# A crystal with a given density among crystals of two elements

Among 11 crystals of two elements, we look for one with a density of 12.319 g/cm³, to within 0.400 g/cm³. Candidates are calculated one after another with EAM in LAMMPS.

The following table gives the known mean atomic mass for every candidate.

| candidate | structure | mean atomic mass (u) |
|---|---|---|
| Al3Ag | P4/mmm | 47 |
| Ta3Mo | P4/mmm | 160 |
| ZrCu5 | F-43m | 68 |
| CoW15 | Pm-3m | 176 |
| AuW | CsCl type | 190 |
| WMo3 | Cmmm | 118 |
| CuPt | I4_1/amd | 129 |
| Pd2Pt7 | P-31m | 175 |
| Cu7Au | Fm-3m | 80 |
| Ta2Mo3 | Fmmm | 130 |
| Au2Pd3 | Immm | 143 |

Earlier results for crystals of two elements show that those with a higher mean atomic mass mostly have a higher density. This guides the choice of the next candidate. First comes Pd2Pt7, whose density is 19.522 g/cm³. Too high, so we move to a lower mean atomic mass. For WMo3, with 118 u, the result is 12.449 g/cm³. Its value matches the target of 12.319 g/cm³ within the tolerance, so this is the crystal we were looking for.